The aim is to find the shear strain between [001] and [010] that brings the minimum direct gap of YScIn2N4 (Cm) to 1.23 eV, within 0.01 eV. Each run is a PBE calculation in FLEUR. These calculations start from structures that had already been relaxed with r2SCAN. For reference, the available settings are 0, +1.5, +3 and +4.5 %, and no others.

A first run is made at +3 %. The result is 1.20 eV. Since the result is too low and the direction is not yet known, the next run is at +4.5 %. It yields 1.16 eV. The last two points define a straight line that meets the target at about +1.9 %. At +1.5 %, the closest available setting, the value is 1.23 eV. The result meets the target within the tolerance, which ends the search after three runs.

Below, the runs described in this text are set out in the order they were done.

```
strain (%)	minimum direct gap (eV)
3	1.20
4.5	1.16
1.5	1.23
```